Among 9 crystals of space group Pnma that contain oxygen, one with a volume per atom of 13.043 Å³ to within 0.200 Å³ is sought. Each candidate in turn is calculated with SevenNet-0 in SevenNet. The mean atomic mass of each candidate is already known and is listed below.

| candidate | mean atomic mass (u) |
|---|---|
| LiMnPO4 | 22 |
| SrZnO2 | 46 |
| NaFeAsO4 | 31 |
| Ga2SiO5 | 31 |
| LuInO3 | 68 |
| AlHO2 | 15 |
| MgCO3 | 17 |
| MgSiO3 | 20 |
| MgGeO3 | 29 |

For crystals of space group Pnma that contain oxygen, previous results indicate that the volume per atom is mostly larger where the mean atomic mass is higher. The search uses this to select candidates.

For AlHO2, the first candidate, the calculated volume per atom is 7.516 Å³. The result is too low. The next candidate therefore has a higher mean atomic mass: SrZnO2, at 46 u, which gives 14.277 Å³. Too high a result calls for a lower mean atomic mass. The choice falls on NaFeAsO4, whose mean atomic mass is 31 u, and it gives 12.999 Å³. With this result the search is complete after three runs, and this crystal is the one sought.